Sought among 10 crystals that contain germanium: a density of 7.13 g/cm³, within 0.10 g/cm³. Candidates are calculated one at a time with PET-MAD-S 1.6 in UPET. Each candidate with its mean atomic mass, known beforehand:

```
candidate     structure  mean atomic mass (u)
Ti8Si5Ge3          P2/m                 46.33
Pt4Si3Ge3         P-6m2                108.25
Nb3Ge        Cu3Au type                 87.84
TiGe2            I4/mmm                 64.38
GeC            wurtzite                 42.32
Si5Ge              Pmma                 35.51
ZnGeSbP            Pmm2                 72.69
RbRu2Ge2           Fddd                 86.57
Si2Ge3Sn2C          R3m                 65.44
Ge2BiSb3Se8        C222                 96.52
```

For crystals that contain germanium, earlier results link a higher mean atomic mass mostly to a higher density. The choice of candidates follows this.

The first candidate, Si5Ge, gives 2.87 g/cm³. Below the target, so a higher mean atomic mass is tried next. Pt4Si3Ge3, at 108.25 u, gives 10.65 g/cm³. Linear estimate: mean atomic mass of about 75.34 u. Closest remaining candidate ZnGeSbP (72.69 u) gives 5.03 g/cm³. A straight line through the last two results gives a mean atomic mass of about 85.98 u. The nearest candidate left, RbRu2Ge2 with 86.57 u, gives 6.61 g/cm³. By a straight line through the last two results, the target lies near a mean atomic mass of 91.14 u. Nb3Ge, at 87.84 u, comes nearest and gives 8.48 g/cm³. The results and the search rule point to a mean atomic mass between 86.57 u and 87.84 u. No untried candidate falls inside that range, so the search stops here. The closest was RbRu2Ge2, at 6.61 g/cm³.